### Search over pressure for the target Fermi velocity of AlRh (CsCl type)

Objective: find the pressure at which the Fermi velocity of AlRh (CsCl type) reaches 6.11 ×10⁵ m/s, within 0.02 ×10⁵ m/s. Method: LDA calculations in Quantum ESPRESSO 7.5. The set of permitted settings is 0, 2.5, 5, 7.5 and 10 GPa. Runs outside this set are not possible.

At 0 GPa, the first result is 5.84 ×10⁵ m/s. The extreme setting used first gave a value below the target, so the search continues on one side only, with 5 GPa. The result is 6.03 ×10⁵ m/s.

The last two runs, joined by a straight line, give an estimate of about 7.1 GPa. The next run is at 7.5 GPa, the nearest setting available, and gives 6.12 ×10⁵ m/s. The result meets the target of 6.11 ×10⁵ m/s within tolerance. The search ends after three runs.